At what strain along [1-100] under uniaxial stress does the volume per atom of InAgO2 (R-3m) reach 14.85 Å³, to within 0.02 Å³? In this example we answer that question with HSE06 calculations in the unnamed plane-wave code. Each calculation has to use one of the settings listed here: -2.4, -1.2, 0, +1.2 and +2.4 %.

The first run, at 0 %, gives 14.81 Å³. So far the value is too low. Since stretching a crystal usually gives it more volume, the next setting to try is +1.2 %, which gives 14.90 Å³. The search stops here without a setting that works. For 0 % and +1.2 %, which sit side by side among the available settings, the results lie either side of 14.85 Å³ but both fall outside the tolerance. The better of the two is 0 %, at 14.81 Å³. A straight line between them crosses the target at about +0.5 %.